NaHg (Cmcm): setting the lattice parameter c by pressure

Using VASP with PBEsol, we look for the pressure at which the lattice parameter c of NaHg (Cmcm) comes to 5.0491 Å, to within 0.0060 Å. Sampling is restricted to 0, 1, 2, 3 and 4 GPa, with nothing in between.

First run: 0 GPa, giving 5.1427 Å. So far the result is too high. Because pressure usually shortens the lattice parameters, the search turns to 1 GPa. The run there gives 5.1174 Å.

Following a straight line through the last two runs leads to about 3.7 GPa. At 4 GPa, nearest to that, the result is 5.0152 Å. From the last two results, a straight line suggests roughly 3.0 GPa. The nearest choice is 3 GPa, which gives 5.0499 Å. This falls within the tolerance, so the search for 5.0491 Å ends with four runs.